The biaxial strain in the (0001) plane at which MgTe (wurtzite) reaches a chosen mean nearest-neighbour distance

The task is to find the biaxial strain in the (0001) plane at which MgTe (wurtzite) has a mean nearest-neighbour distance of 2.8261 Å, to within 0.0008 Å. The mean nearest-neighbour distance is calculated with PBE in VASP 6.6.1. We are restricted to runs at -1.5, -0.75, 0, +0.75 and +1.5 %.

The search begins with a run at 0 %, which gives 2.8169 Å.
It is known that stretching a crystal usually moves its atoms apart. Since the value so far is too low, this points the search toward +1.5 %, and that setting gives 2.8265 Å.
The search is therefore complete after two runs, with the result within the tolerance.